Search among crystals of space group Pm for a specified density

This memo reports a search among 12 crystals of space group Pm for one with a density of 4.05 g/cm³, to within 0.20 g/cm³. Candidates are calculated one after another with PET-OMAD-S using UPET 0.3.1.

For guidance, the table gives the already known mean atomic mass of every candidate.

| candidate | mean atomic mass (u) |
|---|---|
| In2Ag3Au2Pd3 | 126.6 |
| Si2Ge3SnN8 | 36.1 |
| ScAl2GaN4 | 28.1 |
| In3AgSbAsSe2 | 100.9 |
| HfTiTa2Si8 | 67.7 |
| AlCu2Ag | 65.5 |
| Sn6Te2Se3S | 103.0 |
| Hf2WSiO8 | 58.1 |
| Si10GeSn4C | 52.5 |
| AlIn2BN4 | 40.4 |
| Nb3Co3Si2GeSn | 70.3 |
| Hf2Si3GeN8 | 44.7 |

Within crystals of space group Pm, the mean atomic mass and the density have tended to rise together: those with a higher mean atomic mass mostly have a higher density. This informs the choice. Starting with Nb3Co3Si2GeSn gives a density of 7.69 g/cm³. Next, ScAl2GaN4, picked for its lower mean atomic mass of 28.1 u because the last value was too high. It returns 4.03 g/cm³. Since this crystal fits, the search stops after two runs.